The search covers 12 crystals that contain tungsten, with the goal of a minimum direct gap of 0.682 eV within 0.040 eV. One candidate at a time is calculated with LDA, run in VASP. All crystals were first relaxed with PBE+D3(BJ), and the calculations were then performed on the relaxed structures.

The mean atomic mass is already known for each candidate and is listed in the following table.

| candidate | structure | mean atomic mass (u) |
|---|---|---|
| W3MoS8 | Imm2 | 75.33 |
| W3MoSe12 | P4 | 99.70 |
| W2Te3Se | P-3m1 | 138.24 |
| W3MoTe4Se4 | Cm | 122.81 |
| W2MoS6 | Cm | 72.89 |
| WTeS | P6_3mc | 114.50 |
| WO3 | Cmcm | 57.96 |
| WS2 | R3m | 82.65 |
| W2SeS3 | Cm | 90.47 |
| WMoSe4 | Pmmn | 99.28 |
| WMoSe3S | Cm | 91.46 |
| W2SeS3 | P3m1 | 90.47 |

Previous work on crystals that contain tungsten indicates that a higher mean atomic mass usually accompanies a smaller minimum direct gap. This relation helps decide which candidate to try next.

Starting with WMoSe3S, we obtain 1.255 eV. Since the last result is too high, W3MoTe4Se4 is chosen next for its higher mean atomic mass of 122.81 u. The calculation gives 0.849 eV. A straight line through the last two results puts the target at a mean atomic mass of about 135.71 u. Of the crystals left, W2Te3Se comes nearest (138.24 u), and it gives 0.657 eV. That value is close enough to the target of 0.682 eV, so this crystal is the one sought.